This search looks among 13 crystals of space group Pmm2 for a band gap of 0.90 eV within 0.10 eV. Each candidate is calculated in turn with PBE in the unnamed code.

Earlier calculations already provide mean nearest-neighbour distance for all candidates, summarised in this table.

| candidate | mean nearest-neighbour distance (Å) |
|---|---|
| Ag6SnBi | 2.974 |
| TiRuPb2O6 | 2.067 |
| AlGaIn2AsP3 | 2.459 |
| Sr2HfTiO6 | 2.094 |
| ZrTiSn2O6 | 2.004 |
| Zr2HfTiO8 | 2.031 |
| Ti3NiSi4 | 2.464 |
| MnCo2Ni | 2.463 |
| BaSrTiPbO6 | 2.115 |
| BaSrHfTiO6 | 2.123 |
| Zr3HfS8 | 2.547 |
| SrCaNb2O6 | 2.149 |
| In2CuAg4Au | 2.894 |

Guiding the choice is a rule from earlier results for crystals of space group Pmm2: as mean nearest-neighbour distance rises, band gap mostly falls. For the first candidate, Ag6SnBi, the band gap comes out at 0.00 eV. Since the result is too low, Zr3HfS8 is chosen next for its smaller mean nearest-neighbour distance of 2.547 Å, and it gives 0.87 eV. Here the result is within the tolerance around the target 0.90 eV, so this is the crystal sought.